Suppose we need a formation energy of -0.491 eV/atom, within 0.030 eV/atom, and have 15 crystals of space group Cm that contain selenium to choose from. Using PET-OMAD-S in UPET 0.3.1, we calculate the formation energy of one candidate after another. From earlier calculations we already know the volume per atom for each candidate:

| candidate | volume per atom (Å³) |
|---|---|
| ZnCdHgSe3 | 26.2 |
| NaAsSe2 | 24.1 |
| Cd4Se3S | 27.3 |
| Cd2TeSe | 31.1 |
| Hg2SeS | 27.0 |
| SnPb4Te2Se3 | 29.9 |
| Cd4TeSe2S | 28.6 |
| ZnCd3SeS3 | 24.1 |
| Ge4SnTe4Se | 26.2 |
| Hg6Te5Se | 33.6 |
| In2Sb2Te5Se | 29.6 |
| Zn2SeS | 20.8 |
| Zn2Cd2HgSeS4 | 23.1 |
| Mg5CdTe3Se2S | 29.2 |
| Mg2ZnCdSeS3 | 23.0 |

Among crystals of space group Cm that contain selenium, a larger volume per atom mostly goes with a higher formation energy, according to earlier results. This helps us choose.

Candidate one is ZnCd3SeS3, and its formation energy is -0.641 eV/atom. This lies below the target. A crystal with a larger volume per atom comes next, namely ZnCdHgSe3 (26.2 Å³), and the result is -0.471 eV/atom. That matches -0.491 eV/atom closely enough, and we have found our crystal.